The question here is at which share of Na replaced by Li the longitudinal speed of sound of NaBr (rock salt) reaches 3.815 km/s, to within 0.030 km/s. We answer it with PET-OMAD-S calculations in UPET 0.3.1. Runs were not possible at arbitrary settings. We could use 0, 25, 75 and 100 % and no others.

A first run at 0 % returns 3.369 km/s. With the starting setting at one extreme and its result too low, the remaining options all lay in one direction. Following that direction, 75 % was run next and gave 3.801 km/s. The result at 75 %, 3.801 km/s, is within the tolerance, so we stop here.